**Finding the biaxial strain in the (001) plane that gives Ti2BrN2Cl (Pmm2) a target strain normal to the plane**

Question: at which biaxial strain in the (001) plane does the strain normal to the plane of Ti2BrN2Cl (Pmm2) reach -1.202 %, within 0.100 %? Calculations with PBE+D3(BJ) in VASP answer it. Runs are available only at -1.5, -0.75, +0.75 and +1.5 %.

The search starts at +0.75 %. The result is -0.610 %.

Current value: too high. It is known that a crystal that is stretched in a plane usually gets thinner across it. That points to +1.5 %, which gives -1.220 %.

This meets the target of -1.202 %. No further runs.

Exactly -1.202 % would lie at about +1.478 %, interpolated between runs.